Using PySCF 2.15.1 with B3LYP, we search for the biaxial strain in the (100) plane at which the band gap of KAg2PS4 (I-42m) equals 2.646 eV within 0.004 eV. The geometries come from an earlier relaxation with PBEsol. Calculations can only be run at the following settings: 0, +1, +2 and +3 %.

The first calculation is made at 0 % and gives 2.615 eV. At the extreme setting the value is too low. With no setting further out to try, the search has to continue on the opposite side, and +2 % is the next candidate. Its result is 2.671 eV. From a straight line through the two most recent points, the target lies near +1.1 %. At +1 %, the nearest available setting, the result is 2.645 eV. That is within the tolerance, so the search finishes after three runs.